Among 10 crystals that contain zinc, one with a formation energy of −2.4842 eV/atom, within 0.0400 eV/atom, is sought. The formation energy is obtained with MACE-MPA-0+D3(BJ) in MACE, one candidate per run.

Each candidate's mean atomic mass is known beforehand and is given in the table below.

| candidate | mean atomic mass (u) |
|---|---|
| Zn3Pb5O8 (P4mm) | 85 |
| Zn5SnS6 (P3m1) | 53 |
| ZnGeN2 (R3m) | 42 |
| ZnSnO3 (R3m) | 46 |
| Na2ZnSnO4 (P1) | 37 |
| Mg2Zn3HgS6 (P3m1) | 53 |
| MgZn2CdO4 (R3m) | 41 |
| Mg2Zn4GaIn3O12 (Pm) | 42 |
| ZnSn2O5 (Cmcm) | 48 |
| Mg3ZnSi2Sn2O12 (R3) | 31 |

To steer the search, the trend from earlier results for crystals that contain zinc is used. Where the mean atomic mass is higher, the formation energy is mostly higher as well.

Starting with Mg2Zn4GaIn3O12, the result is −1.8395 eV/atom. Since the value is above the target, a crystal with a lower mean atomic mass is chosen next. This is Na2ZnSnO4 (37 u), which gives −1.8473 eV/atom. To bring the value down, Mg3ZnSi2Sn2O12 is calculated next, with a lower mean atomic mass of 31 u. It yields −2.4705 eV/atom. This crystal is the one that was looked for, and the search ends here.